### Tuning the density of PbTe (rock salt) by share of Pb replaced by Sn

For PbTe (rock salt), we look for the share of Pb replaced by Sn that gives a density of 7.49 g/cm³ within 0.09 g/cm³, using PBEsol calculations in VASP. Runs are possible only at 0, 25, 50, 75 and 100 %, and the search therefore stays within this set.

We begin with a run at 0 %. It gives 8.32 g/cm³. The first run uses the outermost setting and returns a value that is too high, so every remaining candidate lies on one side of it. The next run uses 25 % and gives 7.91 g/cm³. A straight line through the last two runs reaches the target at about 51 %. The nearest available setting is 50 %, and it gives 7.49 g/cm³. The value falls within the tolerance. We stop the search.

The table that follows gives the complete list of runs, ordered as we perform them.

| share replaced (%) | density (g/cm³) |
|---|---|
| 0 | 8.32 |
| 25 | 7.91 |
| 50 | 7.49 |